This search goes through 12 crystals that contain tungsten until one reaches a formation energy of -2.5912 eV/atom within 0.0900 eV/atom. Calculations use PBEsol in Quantum ESPRESSO 7.5, one candidate at a time.

Known values of the mean atomic mass for the candidates:

| candidate | structure | mean atomic mass (u) |
|---|---|---|
| CsRbW4O12 | F-43m | 63.7 |
| WMoO6 | Cmmm | 47.0 |
| NbWO4 | P-42_1m | 56.8 |
| AlCuW2O8 | C2/c | 48.9 |
| TiCo4Ir2W | Amm2 | 106.5 |
| WMoC | Pca2_1 | 97.3 |
| Ti5WC3 | Cm | 51.0 |
| BaWO3 | cubic perovskite | 73.8 |
| WO3 | ReO3 type | 58.0 |
| TaWC2 | C2/m | 97.2 |
| TiNbVWO8 | Pm | 42.0 |
| HfTiWSi6 | P2 | 64.3 |

The choice of candidate follows a trend seen in earlier results for crystals that contain tungsten: a higher mean atomic mass mostly comes with a higher formation energy. Starting with WO3, we obtain a formation energy of -2.1635 eV/atom. Too high. The next candidate, AlCuW2O8, has a lower mean atomic mass of 48.9 u and gives -2.1336 eV/atom. For AlCuW2O8, the result moved the wrong way. The mean atomic mass is evidently not the only factor. Since the value is too high, we choose TiNbVWO8, whose mean atomic mass is lower at 42.0 u. The result is -2.5353 eV/atom. It is the crystal that was looked for, found after three runs.